## A target density of states near the Fermi level among crystals of space group Pmn2_1

Problem: which of 9 crystals of space group Pmn2_1 has a density of states near the Fermi level of 0.163 states/eV per atom, within 0.006 states/eV per atom? The density of states near the Fermi level is calculated with LAK in VASP 6.6.1, one candidate at a time. Before these calculations, the structures were relaxed with r2SCAN.

The following table lists the mean atomic mass of the candidates, which is known beforehand.

```
candidate  mean atomic mass (u)
PtIrSiGe                 122.00
NiPtSi2                   77.49
NiPtSiGe                  88.62
CoPtSiGe                  88.68
CoNiSi2                   43.45
PdPtSi2                   89.42
NiPdSi2                   55.32
NiIrSi2                   76.77
Ge2SnPb                  117.79
```

Within crystals of space group Pmn2_1, earlier results show that candidates with a higher mean atomic mass mostly have a lower density of states near the Fermi level. The next candidate is chosen accordingly.

First candidate: Ge2SnPb, with 0.052 states/eV per atom. Since the value is below the target, we move to a lower mean atomic mass and take CoPtSiGe, whose mean atomic mass is 88.68 u. The result is 0.164 states/eV per atom. This is the crystal that was looked for. The search took two runs.